The aim is to find which of 11 crystals of space group Pm-3m that contain oxygen has a transverse speed of sound of 2.61 km/s, within 0.07 km/s. The transverse speed of sound is calculated for one candidate at a time with PET-OMAD-S in UPET 0.3.1.

Values of mean nearest-neighbour distance from earlier calculations are available for all candidates and are given below.

```
candidate  mean nearest-neighbour distance (Å)
Mg3CdO4                                  2.198
Sc3InO                                   2.377
Ca4Se3O                                  2.837
CaCd3O4                                  2.356
Sc3GaO                                   2.328
Zn3CdO4                                  2.203
Sr3PbO                                   2.770
Ca3CdO4                                  2.373
Ba3CdO4                                  2.679
Ba4S3O                                   3.097
Sc3AlO                                   2.349
```

For crystals of space group Pm-3m that contain oxygen, a larger mean nearest-neighbour distance has in earlier results usually been accompanied by a lower transverse speed of sound. The next candidate was selected accordingly.

The first calculation, for Zn3CdO4, yields a transverse speed of sound of 2.97 km/s. Since the result is too high, CaCd3O4 is chosen next for its larger mean nearest-neighbour distance of 2.356 Å. Its calculated value is 2.86 km/s. A linear estimate from the last two results places the target near a mean nearest-neighbour distance of 2.704 Å. The closest remaining candidate is Ba3CdO4 (2.679 Å), which gives 2.56 km/s. As the result lies within the tolerance, the search ended with this crystal.